Here we have 11 crystals that contain germanium, and we want the one whose band gap is 2.218 eV, within 0.200 eV. We'll compute band gap candidate by candidate with LDA in Quantum ESPRESSO.

Let's start from what we have: the mean nearest-neighbour distance of every candidate, known from earlier calculations.

| candidate | mean nearest-neighbour distance (Å) |
|---|---|
| SiGe3C4 (P-43m) | 1.913 |
| HfGeO4 (P6_3mc) | 1.753 |
| GeF2 (P2_12_12_1) | 1.888 |
| FeGe (P6/mmm) | 2.411 |
| SiGeSn2 (Pmm2) | 2.527 |
| GePbO4 (Pmn2_1) | 1.951 |
| Ge3C (P-3m1) | 2.149 |
| GePb5C4 (R3m) | 2.309 |
| ZrGe2SnO6 (P4/mmm) | 2.164 |
| Si3Ge (P-4m2) | 2.351 |
| Ga2FeMoGe2 (P-4m2) | 2.487 |

So to pick the next candidate, we lean on what earlier results show for crystals that contain germanium: those with a larger mean nearest-neighbour distance mostly have a smaller band gap.

Starting with Ge3C, the result is 0.000 eV. Too low. Next is HfGeO4, whose mean nearest-neighbour distance is smaller at 1.753 Å, and it gives 4.613 eV. The linear estimate from the last two results says mean nearest-neighbour distance should be about 1.959 Å. We take GePbO4, with 1.951 Å, the closest left, and get 0.238 eV. A linear estimate from the last two runs points to a mean nearest-neighbour distance of around 1.861 Å. So next is GeF2, at 1.888 Å, and the result is 3.917 eV. From a straight line through the last two results, the target sits at about 1.917 Å in mean nearest-neighbour distance. Nearest of the remaining candidates is SiGe3C4 (1.913 Å), which gives 1.720 eV. So here's where we ended up after five runs. Going by the results and the rule we searched with, the crystal we want should have a mean nearest-neighbour distance between 1.888 Å and 1.913 Å. None of the candidates we haven't tried falls in that window, though. The closest we got was SiGe3C4, at 1.720 eV.